**Dependence of the mean nearest-neighbour distance of Ga2In4Sb3P3 (Cm) on biaxial strain in the (001) plane**

At what biaxial strain in the (001) plane does the mean nearest-neighbour distance of Ga2In4Sb3P3 (Cm) equal 2.5324 Å to within 0.0010 Å? This is determined by LDA calculations in SIESTA. The set of permitted settings is restricted to -1.6, -0.8, 0, +0.8 and +1.6 %.

Starting at +0.8 %, the result is 2.5245 Å.

Present result: too low. Relevant relation: stretching a crystal usually moves its atoms apart. Next setting: +1.6 %. Result at +1.6 %: 2.5320 Å.

The tolerance is met, and no further runs are needed. The search took two runs.